A target maximum zone-centre phonon frequency without LO shift among crystals of space group P3m1 that contain selenium

Which of 9 crystals of space group P3m1 that contain selenium has a maximum zone-centre phonon frequency without LO shift of 203 cm⁻¹, within 5 cm⁻¹? We calculate the maximum zone-centre phonon frequency without LO shift for one candidate at a time with PET-OMAD-S in UPET. The mean atomic mass of every candidate is known in advance. It is listed below.

```
candidate	mean atomic mass (u)
Hg2SeS	128
Mg3Zn3Se5S	58
Mg3Pb3SeS5	78
Mg3Sn3SeS5	56
Zn3Hg3Se5S	102
MgPb2SeS2	97
AuSbSe2	119
ZnCd4HgTe4Se2	115
Cd6Te3Se2S	104
```

Earlier results on crystals of space group P3m1 that contain selenium show mean atomic mass and maximum zone-centre phonon frequency without LO shift moving in opposite directions in most cases. So a higher mean atomic mass points to a lower maximum zone-centre phonon frequency without LO shift. Starting with Zn3Hg3Se5S, we obtain 308 cm⁻¹. The value is too high. Next comes AuSbSe2, whose mean atomic mass is higher, at 119 u. It gives 200 cm⁻¹. This is the crystal we looked for.